Selecting films with (100) faces by their electron affinity

Among 9 films with (100) faces, we searched for one with an electron affinity of 4.5 eV to within 0.1 eV. Each candidate was calculated in turn with PBEsol as implemented in VASP.

The following table reports, for each candidate, the band gap obtained in earlier calculations.

```
candidate,crystal structure,film,band gap (eV)
TiCdCu2S4(100),I-42m,10.9 Å,0.8
Li2GeO3(100),Cmc2_1,14.4 Å,3.7
ZnHg2Te2Se(100),Imm2,6.6 Å,0.8
Ga2SeS(100),Pmn2_1,9.3 Å,1.3
SiGe2Sn(100),Pmn2_1,"10.3 Å, H-capped",0.9
ZrSiO4(100),I-4m2,7.4 Å,3.2
Bi2Se2O(100),P4/nmm,4.0 Å,1.0
B3P2N(100),Imm2,6.0 Å,0.8
Al5Sb3As2(100),I-4m2,4.2 Å,1.2
```

In earlier results for films with (100) faces, crystals whose band gap is larger mostly have a smaller electron affinity. We rely on this trend when selecting candidates.

1. ZrSiO4(100) was calculated first and gave an electron affinity of 2.7 eV.
2. The last result fell short of the target. We therefore moved to a smaller band gap and calculated Bi2Se2O(100) (1.0 eV), obtaining 4.5 eV.

It is therefore the crystal that was looked for. The search required two runs.